Finding the pressure that gives Sr2Ti3PbO9 (P4/mmm) a target mean nearest-neighbour distance

The mean nearest-neighbour distance of Sr2Ti3PbO9 (P4/mmm) depends on the pressure. Which pressure gives 2.1168 Å, within 0.0030 Å? PET-OMat-S calculations in UPET are used to find out. Runs are available only at 0, 4, 8 and 16 GPa.

The first run is at 0 GPa. It gives 2.1348 Å. The value is too high, and pressure usually brings the atoms closer together. So 4 GPa comes next. It gives 2.1188 Å. This meets the target of 2.1168 Å. No further runs.